The aim was a minimum direct gap of 1.382 eV for MnAlO3 (P-1), to within 0.006 eV, by adjusting the biaxial strain in the (001) plane. The calculations used PBE in VASP. Calculations can only be run at the following settings: -2.4, -1.2, 0, +1.2 and +2.4 %.

At 0 %, the calculation gives 1.319 eV. That is too low, and a single run does not show which way to go, so the next run was at +2.4 %. It gave 1.385 eV. That is close enough to the target of 1.382 eV, and the search concludes after two runs. Exactly 1.382 eV would be expected at about +2.29 %, by interpolation between the runs.